Target: an ionisation energy of 5.88 eV, tolerance 0.10 eV, among 15 films with (110) faces. The calculations use LDA in GPAW and treat one candidate at a time. The crystal structures come from an earlier relaxation with r2SCAN.

The table lists the band gap of every candidate, taken from earlier calculations.

```
candidate      crystal structure                     film  band gap (eV)
SiGe(110)            zinc blende         21.8 Å, H-capped          0.759
Al3SbAs2(110)                  –  12 Å, Sb at the surface          0.488
InSb(110)            zinc blende                   11.6 Å          0.510
TiO2(110)                 rutile                   13.0 Å          2.017
SnC(110)             zinc blende          9.0 Å, H-capped          1.748
PbS(110)               rock salt                   12.5 Å          1.023
BAs(110)             zinc blende                   22.0 Å          0.228
SnSeS(110)                  Imma                    8.0 Å          0.573
TiCoBi(110)         half-Heusler                    8.4 Å          0.254
K2SiF6(110)                Fm-3m                   11.4 Å          6.639
HgTe(110)            zinc blende                    9.2 Å          0.681
ZnSe(110)            zinc blende                    8.0 Å          1.758
ZrSnS4(110)                 Imma                    7.7 Å          0.808
ZnS(110)             zinc blende                   11.6 Å          2.233
InAs(110)            zinc blende                   17.2 Å          0.326
```

Earlier results for films with (110) faces show a trend: the band gaps and ionisation energies mostly rise together. This trend steers the choice of the next candidate.

The search begins with BAs(110), whose ionisation energy is 5.31 eV. The result stays under the target. The next candidate, PbS(110), has a larger band gap (1.023 eV) and gives 4.81 eV. Contrary to the guide, the result for PbS(110) drifts from the target. The band gap is only part of the picture. Since the value is too low, we choose ZnS(110), whose band gap is larger at 2.233 eV. Its result is 6.29 eV. By a straight line through the last two results, the target lies near a band gap of 1.898 eV. Closest among those left is TiO2(110) with 2.017 eV, and it gives 7.68 eV. For TiO2(110), the value moves the wrong way. The band gap alone does not settle the outcome. Since the value is too high, we choose SnC(110), whose band gap is smaller at 1.748 eV. Its result is 4.65 eV. Since the value is too low, we choose ZnSe(110), whose band gap is larger at 1.758 eV. Its result is 5.91 eV. That is within the tolerance, so this crystal is the one sought. The search stops here.